At which pressure does the lattice parameter a of LiInPI (R3m) reach 4.024 Å, within 0.003 Å? We answer this with PBEsol calculations in VASP. The settings available for the runs are 0, 0.5, 1 and 2 GPa, and no others.

We start at 0 GPa and get 4.060 Å. The value so far is too high. Since pressure usually shortens the lattice parameters, we move to 1 GPa, which gives 4.025 Å. The value lies within the tolerance of the target, so no further runs are needed.